## Finding the biaxial strain in the (110) plane at which TaIrGe (half-Heusler) reaches a given in-plane stress

Using rSCAN in GPAW, we search for the biaxial strain in the (110) plane at which the in-plane stress of TaIrGe (half-Heusler) lies within 0.700 GPa of −7.945 GPa. Only the settings -2, -1, +1 and +2 % are open to calculation, so the search proceeds over this list alone.

Our first run is made at −1 %, and it gives −3.794 GPa.

At this stage the value is too high. It is known that more stretching needs more tensile stress, and so the setting −2 % should bring the value closer to the target. The run gives −7.975 GPa.

This is within the tolerance of the target, so the search ends here.